**Matching a required volume per atom within crystals of space group P3m1**

Among 8 crystals of space group P3m1, one with a volume per atom of 16.757 Å³, within 0.500 Å³, is sought. Calculations use WC in SIESTA 5.4.2, one candidate per run. The table below gives the mean atomic mass of every candidate, which is known beforehand.

| candidate | mean atomic mass (u) |
|---|---|
| AlAgTe2 | 97.5 |
| SiGeC | 37.6 |
| Si6GeSn | 45.0 |
| GeSn | 95.7 |
| GaCuS2 | 49.3 |
| Ta2NbMoP4 | 84.3 |
| MgZn2Cd3O6 | 49.0 |
| Al2GaB3N6 | 20.0 |

For crystals of space group P3m1, earlier results show that those with a higher mean atomic mass mostly have a larger volume per atom. The next candidate is chosen on this basis. Candidate 1: MgZn2Cd3O6. Result: 13.844 Å³. The last value is too low. Moving to a higher mean atomic mass, the next candidate is GaCuS2, with 49.3 u. It gives 16.918 Å³. The target of 16.757 Å³ is met by this crystal, and the search stops here.